For Mg2Zn5O7 (R3m), we search for the pressure that gives a band gap of 1.046 eV, within 0.008 eV. Each run uses LDA in CP2K. The workflow accepts only 0, 4, 8, 12 and 16 GPa as settings, so the answer has to come from this list.

At 0 GPa, the first calculation yields 0.952 eV. Our first run sits at an extreme setting, and its value comes out too low. Only settings on one side remain, so we try 4 GPa next, which gives 0.998 eV. A straight line through the last two points meets the target at roughly 8.2 GPa. At 8 GPa, the nearest setting, we get 1.041 eV. The result falls within the tolerance, and we stop after three runs.

For reference, the next table shows each run from this page in the order in which it was made.

```
pressure (GPa)  band gap (eV)
0                       0.952
4                       0.998
8                       1.041
```